For GaIn5As6 (Pm), the aim is a volume per atom of 29.1 Å³, within 0.1 Å³. The question is what biaxial strain in the (010) plane gets there, and PBE calculations in GPAW answer it. The calculations can only be run at a fixed set of settings: -1.5, -0.75, 0, +0.75 and +1.5 %.

The first run, at 0 %, gives 28.5 Å³.

It is well established that stretching a crystal usually gives it more volume. Given that the current value is too low, +1.5 % is the natural next choice, and it yields 29.1 Å³.

That meets the target within the tolerance, so no further runs are needed.